The task was to find which of 15 crystals that contain gallium had a band gap of 3.334 eV, within 0.200 eV. The band gap was calculated with mBJ in VASP 6.6.1 for one candidate at a time. The atomic positions and cell shapes came from an earlier relaxation with PBE. The known mean atomic mass of the candidates is listed in the next table.

| candidate | mean atomic mass (u) |
|---|---|
| Al2Ga3Sb2As3 (Imm2) | 73 |
| GaInO3 (P6_3/mmc) | 47 |
| TaGaSn2O6 (P4/mmm) | 58 |
| GaInTe2 (I222) | 110 |
| Ga2CdTe4 (I-4) | 109 |
| Sc3GaO6 (R3) | 30 |
| Ga2Cd3GeO8 (Cm) | 48 |
| Ga3AlN4 (Cm) | 37 |
| GaInCdO4 (R3m) | 52 |
| AlGaIn2O6 (R3) | 42 |
| Sc2GaInSe6 (R3) | 75 |
| Ga4AsP3 (Amm2) | 56 |
| ScGaN2 (C2/m) | 36 |
| Sc2GaIn2N5 (R3m) | 46 |
| LuAl2GaO6 (R3) | 39 |

Earlier results showed a trend for crystals that contain gallium: those with a higher mean atomic mass mostly had a smaller band gap. This guided which candidate was tried. The first candidate was Sc3GaO6, with a calculated band gap of 5.579 eV. This was too high, so a crystal with a higher mean atomic mass was chosen next: Al2Ga3Sb2As3, whose mean atomic mass was 73 u. It gave 1.098 eV. The last two results, joined by a straight line, pointed to a mean atomic mass of about 52 u. The next candidate was therefore GaInCdO4, with 52 u, and it gave 2.406 eV. A straight line through the last two results put the target at a mean atomic mass of about 37 u. Of the remaining candidates, Ga3AlN4 came closest, with 37 u, and it gave 3.370 eV. This was the crystal that was being looked for, so the search ended.